At which strain along [001] under uniaxial stress does the mean nearest-neighbour distance of VWN2 (Pmm2) come to 2.1119 Å, to within 0.0010 Å? Calculations with PET-OMat-S in UPET are used to answer this. Calculations are available only at the following settings: -2.4, -1.6, -0.8 and 0 %.

The first run, at 0 %, gives 2.1252 Å. So far the result is too high. It is known that stretching a crystal usually moves its atoms apart. The search therefore moves to -0.8 %, which yields 2.1202 Å. From the last two runs, a linear estimate puts the target at about -2.13 %. Of the settings available, -2.4 % lies closest, and there the result is 2.1081 Å. The straight line defined by the last two runs meets the target at approximately -1.90 %. The next run is therefore made at -1.6 %, the nearest available setting, giving 2.1145 Å. No available setting meets the tolerance. The target of 2.1119 Å lies between the results for the neighbouring settings -2.4 % and -1.6 %, but neither is close enough. The closer of the two is -1.6 %, with 2.1145 Å. Linear interpolation between the two results reaches the target at about -1.93 %.